### Finding a crystal with a chosen formation energy among crystals that contain cadmium

Which of 13 crystals that contain cadmium has a formation energy of -0.633 eV/atom, within 0.030 eV/atom? To find out, the formation energy was calculated for one candidate after another with PBE in GPAW 26.7.0.

The mean atomic mass was already available for all the candidates and is listed below.

```
candidate              mean atomic mass (u)
Li2Cd4CuAu (R3m)                         91
Mg4Cd2P2I5Cl (I4/mmm)                    75
Cd3Se2S (Cmc2_1)                         88
MgCdGe2As4 (I-4)                         73
CdS (NiAs type)                          72
CdPbS2 (P4/mmm)                          96
Cd3BiSb (Cmme)                          134
Mg2CdAsCl3 (P4/mmm)                      49
CdAuSb (half-Heusler)                   144
SrCd2Sb2 (P-3m1)                        111
CdPt5As (P4/mmm)                        166
CdCo4HgO8 (F-43m)                        48
Zn2CdTe3 (Imm2)                         104
```

In earlier results for crystals that contain cadmium, the mean atomic mass and the formation energy mostly rise together, with a higher mean atomic mass going with a higher formation energy, and this guided the choice.

First, CdCo4HgO8 was calculated, and the result is -0.904 eV/atom. As this is too low, a crystal with a higher mean atomic mass was needed, and Mg4Cd2P2I5Cl, at 75 u, gives -0.665 eV/atom. The value is below the target, so the next candidate has a higher mean atomic mass. This is Cd3Se2S (88 u), which gives -0.634 eV/atom. This lies close enough to the target of -0.633 eV/atom, so the search ended with this crystal after three runs.